The task is to find the share of Zn replaced by Mg at which Zn4CdTe5 (Cm) has a lattice parameter b of 4.4347 Å, allowing a deviation of 0.0090 Å. To do so, we perform calculations with SevenNet-l3i5 in SevenNet 0.13.0. In the present case, a calculation can be run at 0, 12.5, 62.5, 87.5 and 100 % only.

To begin with, we try 100 %, and the result is 4.6278 Å. Since the first run sat at the edge of the available settings and its value was too high, the remaining settings all lie on one side. Of these, 62.5 % is tried next and gives 4.5445 Å. Assuming a straight line through the two most recent points, we expect the target at about 13 %. The run at 12.5 %, the nearest available setting, gives 4.4527 Å. If we draw a straight line through the last two runs, it meets the target at roughly 3 %. We therefore take the nearest available setting, 0 %, and obtain 4.4302 Å. The value agrees with the target of 4.4347 Å within the tolerance, which concludes the search after four runs.